# Finding the biaxial strain in the (110) plane that gives ScPdSb (half-Heusler) the desired minimum optical phonon frequency

At which biaxial strain in the (110) plane does the minimum optical phonon frequency of ScPdSb (half-Heusler) come to 159.0 cm⁻¹, within 0.7 cm⁻¹? The question was answered with PBEsol calculations carried out in VASP 6.6.1. Runs are available at 0, +0.75, +1.5 and +2.25 % and at no other settings, which means the setting in question can only be one of these.

At +0.75 %, the first value obtained is 168.2 cm⁻¹. Since the value is too high and one run cannot indicate the direction, a second calculation is carried out at +1.5 %, with a result of 163.3 cm⁻¹.

From a straight line through the last two runs, the target should be reached at about +2.16 %. The next run is therefore made at +2.25 %, the nearest setting available, and gives 158.6 cm⁻¹. That is close enough to 159.0 cm⁻¹ to fall within the tolerance, and no further runs were needed.

For reference, the runs discussed so far are listed below in chronological order.

```
strain (%)  min. optical phonon at Γ (cm⁻¹)
0.75                                  168.2
1.5                                   163.3
2.25                                  158.6
```